Search over pressure for a target volume per atom in CoPd3Si2Ge2 (Pm)

The aim here is to find the pressure at which CoPd3Si2Ge2 (Pm) has a volume per atom of 15.110 Å³, within 0.070 Å³. The volume per atom was calculated with optB88-vdW in CP2K 2026.2. The setting can take only the values 0, 3, 6 and 9 GPa, and no other values were available for the calculations.

Starting at 0 GPa, we obtain 15.297 Å³. Our value is too high. We know that pressure lowers the volume per atom, so the next setting to try is 6 GPa, and it yields 14.677 Å³. Fitting a straight line to the last two points gives an estimate of about 1.8 GPa. The next run is at the nearest available setting, 3 GPa, and gives 14.966 Å³. Settings 0 GPa and 3 GPa are adjacent, and their results enclose the target of 15.110 Å³. Neither is close enough, however. The best available choice is 3 GPa, which gives 14.966 Å³. Drawing a straight line between the two results, one would expect the target near 1.7 GPa.